Searching crystals of space group P-3m1 for a chosen density

Task: among 12 crystals of space group P-3m1, find one whose density is 5.455 g/cm³, within 0.300 g/cm³. The density comes from PBE calculations in CP2K, done one at a time. The known mean atomic masses of the candidates are listed below.

| candidate | mean atomic mass (u) |
|---|---|
| TaMoN2 | 76.2 |
| Mg2PbSe3 | 82.1 |
| TiGeO4 | 30.7 |
| LaYGa2O6 | 46.3 |
| MgSn2Se2S | 75.3 |
| CuAuSn2 | 124.5 |
| NaLi2H3 | 6.6 |
| LaAl2Ge2 | 67.6 |
| AgAuPd6Sn4 | 118.2 |
| Pb4Bi2O9 | 92.7 |
| SnSiO4 | 35.1 |
| Zr3CN2 | 52.3 |

Previous results for crystals of space group P-3m1 suggest a link: a higher mean atomic mass mostly comes with a higher density. The choice of candidates follows this.

The first candidate is MgSn2Se2S. Its density comes out as 4.958 g/cm³. That is too low, so the next candidate has a higher mean atomic mass: Mg2PbSe3, with 82.1 u. It gives 5.592 g/cm³. This is the crystal the search was aiming for.